Searching crystals of space group Cmmm that contain oxygen for a given minimum direct gap

Target: a minimum direct gap of 3.378 eV, with a tolerance of 0.060 eV, from a pool of 8 crystals of space group Cmmm that contain oxygen. We calculate candidates one by one with PBEsol in VASP. We already have the mean nearest-neighbour distance for all candidates from earlier calculations. Here they are.

```
candidate	mean nearest-neighbour distance (Å)
Ba2SrZr3O9	2.25
Ca3ZrSn2O9	2.13
TiC3O8	1.54
Ge3SnO8	1.91
Sr2I2O	2.87
ScSbO4	2.00
CaZnO2	2.04
SrLi2TaNbO7	2.03
```

Earlier results for crystals of space group Cmmm that contain oxygen show that those with a larger mean nearest-neighbour distance mostly have a larger minimum direct gap. We use this to choose the next candidate.

1. The first candidate is TiC3O8, and its minimum direct gap comes out as 1.259 eV.
2. Too low. We move to a larger mean nearest-neighbour distance and take Ba2SrZr3O9, with 2.25 Å, which gives 3.391 eV.

That matches the target 3.378 eV within the tolerance, so this is the crystal we wanted.